## Finding the pressure that gives Zn2TeS (P3m1) a target lattice parameter c

This workflow looks for the pressure that brings the lattice parameter c of Zn2TeS (P3m1) to 6.717 Å, with a tolerance of 0.003 Å. The calculations use PBE in VASP. Calculations are possible at 0, 0.5, 1 and 1.5 GPa. Settings in between these values are not covered.

Starting at 0 GPa, the calculation returns 6.755 Å. A result that is too high can be corrected with a known relation, namely that pressure usually shortens the lattice parameters. Following it, the search continues at 0.5 GPa, which gives 6.736 Å. A linear estimate from the last two results places the target near 1.00 GPa. The next run is therefore at 1 GPa, the closest setting available, and it gives 6.719 Å. With this result inside the tolerance, the workflow stops, having used three runs in total.

All of the runs from the steps above are collected here in the order they were carried out.

| pressure (GPa) | c (Å) |
|---|---|
| 0 | 6.755 |
| 0.5 | 6.736 |
| 1 | 6.719 |